**SiO2 (P3_121): choosing the biaxial strain in the (0001) plane to reach a target maximum zone-centre phonon frequency without LO shift**

We want to find the biaxial strain in the (0001) plane at which SiO2 (P3_121) has a maximum zone-centre phonon frequency without LO shift of 1151.3 cm⁻¹, give or take 0.6 cm⁻¹. The runs use LDA in VASP. The choice is limited to 0, +1.2, +2.4 and +3.6 %. Runs at other settings are not possible.

Our starting point is 0 %, which gives 1144.7 cm⁻¹. Because the first run already sat at the end of the range and came out too low, every remaining setting lies on one side of it. We therefore continued with +1.2 % and obtained 1148.1 cm⁻¹. The last two points, joined by a straight line, suggest about +2.3 %. We take the nearest available setting, +2.4 %, which gives 1151.1 cm⁻¹. This is within the tolerance, so the search ends here.